The task: find the biaxial strain in the (001) plane at which RuO2 (rutile) has a density of 6.784 g/cm³, to within 0.020 g/cm³. Each run is a GFN1-xTB calculation in tblite 0.8.0. The choice is limited to -2.4, -1.2, 0, +1.2 and +2.4 %, the only settings at which runs can be made.

A first run at 0 % gives 6.975 g/cm³.

The value is too high. Since stretching a crystal usually lowers its density, the next setting to try is +2.4 %, which gives 6.776 g/cm³.

The result is within the tolerance, so no more runs are needed. The search took two runs.